# GaSb (zinc blende): matching a target Debye temperature by varying the share of Sb replaced by As

We searched for the share of Sb replaced by As that gave GaSb (zinc blende) a Debye temperature of 294.0 K, within 4.0 K. The calculations used PBEsol in GPAW. The answer had to come from runs at 0, 25, 50, 75 and 100 %. Those were the only settings allowed.

The first run was at 25 %. It gave 267.3 K. This was too low. With one run only, the direction was unknown. A run at 50 % gave 282.0 K. A straight line through the last two runs reached the target at about 70 %. The nearest available setting was 75 %. It gave 301.6 K. 50 % and 75 % were neighbouring settings. The target of 294.0 K lay between their results. Neither result was within the tolerance. The closer one was 75 %, at 301.6 K. A straight line between the two results reached the target at about 65 %.